Screening crystals of three elements for a target electronic permittivity

Search among 12 crystals of three elements for an electronic permittivity of 5.982, tolerance 0.200. Method: PBEsol in VASP, one candidate per run.

Band gap for each candidate, known from earlier calculations:

| candidate | band gap (eV) |
|---|---|
| Al6AsP5 (P3m1) | 1.152 |
| TaAlO4 (I-4m2) | 2.283 |
| LiS3I (P6_3) | 1.739 |
| Ba4TeS3 (Pm-3m) | 1.770 |
| KMgSb (P4/nmm) | 1.296 |
| Ca2NCl (R-3m) | 2.239 |
| Al3SbAs2 (Cmc2_1) | 1.382 |
| ScAl2N3 (Immm) | 1.260 |
| ScBN2 (Pmc2_1) | 1.213 |
| SiGe6O8 (F-43m) | 2.291 |
| Ba3Te2Se (P-6m2) | 1.660 |
| ScIn2N3 (Immm) | 0.828 |

Earlier results for crystals of three elements show that a larger band gap mostly goes with a lower electronic permittivity. This guides the choice.

First candidate: Ba4TeS3. Its electronic permittivity is 5.368.

The result is below target. We move to a smaller band gap and pick Ba3Te2Se (1.660 eV). Result: 6.074.

At 6.074, Ba3Te2Se is close enough to 5.982. The search ends after two runs.